# A screen of crystals that contain zinc for a chosen volume per atom

Target: a volume per atom of 10.0 Å³, within 0.5 Å³, from a pool of 11 crystals that contain zinc. Each run covers one candidate, using PBEsol in VASP. Known values of mean atomic mass for all candidates:

\begin{tabular}{lrr}
\hline
candidate & structure & mean atomic mass (u) \\
\hline
ZnSb & Pbca & 93.6 \\
ZnO & Cmc2\_1 & 40.7 \\
ZnCd2Te3 & P6/mmm & 112.2 \\
ZnO & P6\_3/mmc & 40.7 \\
ZnO & P4\_2/mnm & 40.7 \\
ZnSiP2 & I-42d & 38.9 \\
Cu2ZnSnSe4 & I-42m & 78.4 \\
ZnPt & P4/mmm & 130.2 \\
ZnCo2 & CdI2 type & 61.1 \\
ZnSe2 & I-42d & 74.4 \\
TiZnO3 & R-3 & 32.2 \\
\hline
\end{tabular}

The choice is guided by earlier results for crystals that contain zinc: where the mean atomic mass is higher, the volume per atom is mostly larger as well.

A first run on ZnO (Cmc2_1) yields 11.8 Å³. With the result too high, we turn to TiZnO3, which has a lower mean atomic mass (32.2 u). Result: 10.2 Å³. That matches the target of 10.0 Å³, and the search among crystals stops here.